**Screening films that contain nitrogen for a set value of ionisation energy**

Which of 13 films that contain nitrogen has an ionisation energy of 5.0 eV, within 0.1 eV? We calculate the ionisation energy for one candidate at a time, with r2SCAN in the unnamed plane-wave code. Known mean nearest-neighbour distance of the candidates, from earlier calculations:

```
candidate,crystal structure,film,mean nearest-neighbour distance (Å)
Li5NCl2(11-20),R-3m,7.2 Å,2.0910
Sc4InN5(100),C2/m,18.4 Å,2.1547
YAlInN3(11-20),P3m1,4.8 Å,2.0692
YSc4N5(100),C2/m,14.1 Å,2.1496
ScAlIn2N4(010),Cm,8.5 Å,1.9684
ScInN2(110),P4/mmm,11.4 Å,2.2418
In6PN5(10-10),P31m,10.9 Å,2.1506
Ca2VN3(001),C2/c,5.7 Å,1.9526
SiGeN2O(100),P2_1,9.5 Å,1.6742
Sc4AlN5(100),C2/m,18.0 Å,2.1057
LiSiNO(100),Pca2_1,10.5 Å,1.6895
AlGa3P2N2(010),Cm,5.3 Å,1.9919
Al2In2PN3(010),Cm,8.8 Å,1.9757
```

In earlier results for films that contain nitrogen, the ionisation energy is mostly lower where the mean nearest-neighbour distance is larger. This is used to pick candidates.

The first calculation, for ScInN2(110), gives 3.9 eV. Too low. We move to a smaller mean nearest-neighbour distance and take Li5NCl2(11-20) (2.0910 Å), which gives 3.6 eV. The result for Li5NCl2(11-20) runs against the rule of thumb, showing that mean nearest-neighbour distance is not the only factor. We continue. Since the value is too low, we pick ScAlIn2N4(010), whose mean nearest-neighbour distance is smaller at 1.9684 Å. The result is 5.0 eV. This crystal fits the target within tolerance, so the search stops here.